### Finding the pressure at which FePd (P4/mmm) reaches a target lattice parameter c

To determine at which pressure the lattice parameter c of FePd (P4/mmm) comes to 3.7475 Å (within 0.0030 Å), we performed a series of PBE calculations with Quantum ESPRESSO. Runs can be carried out only at 0, 2.5, 5, 7.5 and 10 GPa, with no intermediate settings.

At 0 GPa, the initial run returns 3.7643 Å.

It is known that pressure usually shortens the lattice parameters. As the value reached so far is too high, the search moves to the side this points to, where 2.5 GPa gives 3.7492 Å. This value is within the tolerance, so the search ends after two runs.